We are looking among 12 crystals of space group Cm for one with an estimated Vickers hardness of 6.1 GPa, give or take 0.4 GPa. Candidates are calculated one by one with PET-OMat-S in UPET. Earlier calculations give the following bulk modulus for each candidate.

| candidate | bulk modulus (GPa) |
|---|---|
| Si4SnC | 73.31 |
| In4SbPN2 | 61.43 |
| Ga2In3N5 | 133.95 |
| Si8GeSn3 | 54.33 |
| AlB3As2P2 | 114.13 |
| AlIn5P2N4 | 93.65 |
| AlGa5As6 | 60.53 |
| Si4SnC5 | 184.38 |
| In6SbAs5 | 45.41 |
| Al2InB3Sb3As3 | 59.87 |
| Ga5As2P3 | 68.19 |
| AlGa2InSb3As | 45.84 |

Earlier work on crystals of space group Cm gives a useful rule of thumb: higher bulk modulus, mostly higher estimated Vickers hardness. That is what steers the next pick. Our first run is on AlGa2InSb3As, which gives 3.9 GPa. Too low. Next is In4SbPN2, whose bulk modulus is higher at 61.43 GPa, and it gives 3.5 GPa. The result for In4SbPN2 goes the opposite way from what the rule of thumb suggests. Clearly more than bulk modulus is at play here. We keep going. We fell short, so the next pick has a higher bulk modulus. That is Si4SnC, with 73.31 GPa, giving 6.1 GPa. The search is done, since this crystal is the match. Total: three runs.